Target: strain normal to the plane of TiSiC2 (R3m) equal to 0.97 % within 0.10 %, varying biaxial strain in the (0001) plane. Method optB88-vdW, code SIESTA 5.4.2. The setting can only take the values -2, -1, +1 and +2 %.

At +1 % the result is -0.52 %. The value so far is too low. Since a crystal that is stretched in a plane usually gets thinner across it, the next setting to try is -1 %, which gives 0.52 %. Fitting a line through the last two results puts the target near -1.9 %. I ran the nearest setting, -2 %: 1.03 %. That is close enough to 0.97 % to be within the tolerance, so no further runs are needed.